### Searching crystals of space group I-4m2 for a wanted Young's modulus

Among 12 crystals of space group I-4m2, the aim is one with a Young's modulus of 138.28 GPa, within 7.00 GPa. Candidates are calculated one after another with PET-OMat-S in UPET 0.3.1. For each candidate, the mean nearest-neighbour distance is known from previous calculations:

```
candidate  mean nearest-neighbour distance (Å)
In5As2P3                                  2.61
Zn5Te2S3                                  2.47
Cd5Se2S3                                  2.61
TiFePdSi2                                 2.42
Al2GaAsN2                                 2.04
HfTiCoSi2                                 2.47
TiSiO4                                    1.81
CdNi4HgO8                                 1.99
CaZnNiP2                                  2.52
Mg2HgTe3                                  2.83
ZrPdRuSi2                                 2.50
MgZn2Se3                                  2.51
```

The choice of candidates rests on earlier results for crystals of space group I-4m2: those with a larger mean nearest-neighbour distance mostly have a lower Young's modulus. For Cd5Se2S3, the first candidate, the result is 45.41 GPa. Since the value is too low, the next choice is Al2GaAsN2, whose mean nearest-neighbour distance is smaller at 2.04 Å. The result is 140.18 GPa. This is the crystal I was looking for, so the search ends here.